# Finding a crystal with the wanted density among crystals of space group Pmm2 that contain phosphorus

The question: which of 13 crystals of space group Pmm2 that contain phosphorus has a density of 5.38 g/cm³, within 0.08 g/cm³? We calculate the density with PET-MAD-S 1.6 in UPET, one candidate at a time. Here are the candidates with their known mean atomic mass:

<table>
<tr><th>candidate</th><th>mean atomic mass (u)</th></tr>
<tr><td>GaIn5BiP5</td><td>83.97</td></tr>
<tr><td>GaIn5AsP5</td><td>72.80</td></tr>
<tr><td>AlIn3SbP3</td><td>73.27</td></tr>
<tr><td>GaIn5SbP5</td><td>76.70</td></tr>
<tr><td>VMo3P4</td><td>57.84</td></tr>
<tr><td>Ba2Li2AsP</td><td>65.74</td></tr>
<tr><td>Ga2InSbAsP</td><td>80.32</td></tr>
<tr><td>Zn3Sn2PbAs3P3</td><td>79.87</td></tr>
<tr><td>Ca2Li2AsP</td><td>33.32</td></tr>
<tr><td>ZnGeSbP</td><td>72.69</td></tr>
<tr><td>AlGaBiP</td><td>84.16</td></tr>
<tr><td>LaAlAsP</td><td>67.95</td></tr>
<tr><td>Cd3SbP</td><td>97.99</td></tr>
</table>

Among crystals of space group Pmm2 that contain phosphorus, a higher mean atomic mass mostly goes with a higher density, according to earlier results. That helps us pick the next candidate.

Our first calculation, for Cd3SbP, gives 6.05 g/cm³.

That is too high, so next we take a crystal with a lower mean atomic mass: AlGaBiP, whose mean atomic mass is 84.16 u. It gives 5.43 g/cm³.

This crystal meets the target, and we stop after two runs.